At which pressure does the minimum optical phonon frequency of Al2GaN3 (P4/nmm) reach 152.0 cm⁻¹, within 0.5 cm⁻¹? I answer this question with calculations using PBEsol in VASP. The available data are limited to the settings 0, 5, 10 and 20 GPa.

A first calculation at 10 GPa yields 154.6 cm⁻¹. As the value is too high and its dependence on the setting is not yet known, I made a second run at 20 GPa. It gives 158.5 cm⁻¹. From the last two runs, a linear estimate puts the target at roughly 3.3 GPa. At 5 GPa, the nearest available setting, the result is 151.9 cm⁻¹. With this result inside the tolerance, no further runs are needed. The search took three runs.